Among 9 films that contain selenium, I searched for a minimum direct gap of 1.842 eV within 0.040 eV, running HSE06 in the unnamed code for one candidate at a time. Known mean nearest-neighbour distances from earlier calculations, per candidate:

| candidate | crystal structure | film | mean nearest-neighbour distance (Å) |
|---|---|---|---|
| HfCu2Se3(110) | C2/m | 3.7 Å | 2.37 |
| InCdAgSe3(010) | Cm | 8.5 Å | 2.57 |
| Ba2HfSe4(100) | I4/mmm | 7.7 Å | 2.78 |
| Zn4BeTe2Se3(100) | Imm2 | 6.1 Å | 2.41 |
| Ag2SnSeS2(100) | Cmc2_1 | 18.3 Å | 2.44 |
| CdSn4Se5(110) | I4/m | 13.2 Å | 2.72 |
| Bi2SeO6(110) | Ccce | 10.7 Å | 1.87 |
| GaCdSbSe(11-20) | R3m | 6.5 Å | 2.54 |
| BaAgSeF(100) | P4/nmm | 6.5 Å | 2.58 |

The choice is guided by earlier results for films that contain selenium, where a larger mean nearest-neighbour distance mostly came with a smaller minimum direct gap.

1. I started with Zn4BeTe2Se3(100). Result: 2.530 eV.
2. Too high, so next a crystal with a larger mean nearest-neighbour distance: BaAgSeF(100) (2.58 Å), which gives 1.812 eV.

That is close enough to 1.842 eV to be within the tolerance, so this crystal is the one sought.